Pressure and the lattice parameter a of InP (wurtzite)

This section asks one question. What pressure gives InP (wurtzite) a lattice parameter a of 4.1764 Å, within 0.0020 Å? Runs with PBE in ABINIT settle it. The calculations can be done at 0, 0.5, 1 and 1.5 GPa only.

The search begins at 0.5 GPa, with a result of 4.1990 Å. The value so far is too high. It is known that pressure usually shortens the lattice parameters. The next run therefore used 1 GPa and gave 4.1876 Å. By a linear estimate from the last two runs, the target lies near 1.49 GPa. The closest setting is 1.5 GPa. Its result is 4.1767 Å. This meets the target of 4.1764 Å within the tolerance. The search ends after three runs.